Among 12 crystals that contain bismuth, one with a formation energy of -1.15 eV/atom within 0.07 eV/atom is sought. Each candidate is calculated separately using PBEsol in GPAW. Earlier calculations provide the mean nearest-neighbour distance for all candidates, as listed below.

| candidate | structure | mean nearest-neighbour distance (Å) |
|---|---|---|
| Ca2TiBiO6 | Fm-3m | 2.139 |
| SnBi2Se4 | I-4m2 | 2.910 |
| BiSbTe2Se2 | Cm | 2.703 |
| Bi2SO2 | I4/mmm | 2.477 |
| Al2BiP | R-3m | 2.646 |
| BaMgBiCl | P4/nmm | 2.730 |
| BaLiBi | P-6m2 | 3.101 |
| TlBi | P4/mmm | 3.402 |
| WBi2O6 | Cmce | 2.048 |
| CaMg2BiN | P4/mmm | 2.438 |
| Au2BiCl | R3m | 2.519 |
| MnFe2BiO6 | R3 | 1.975 |

Among crystals that contain bismuth, a larger mean nearest-neighbour distance has mostly gone together with a higher formation energy in earlier results, and the choice was made accordingly.

The first candidate is Au2BiCl, with a formation energy of 0.12 eV/atom.

The value is above the target, and MnFe2BiO6, with a smaller mean nearest-neighbour distance of 1.975 Å, is tried next. It gives -1.22 eV/atom.

Since the result agrees with -1.15 eV/atom, this crystal is the one that was looked for.